I want to find the pressure at which GeSb2Se4 (I-4m2) has a density of 5.75 g/cm³, within 0.01 g/cm³. For this, I run PBE calculations in GPAW. The protocol allows runs at 0, 0.5, 1 and 1.5 GPa and at no other settings.

At 0 GPa, the first calculation yields 5.64 g/cm³. The result so far is too low. Since pressure raises the density, I move to 1 GPa, which gives 5.75 g/cm³. This is close enough to 5.75 g/cm³, so no further run is needed.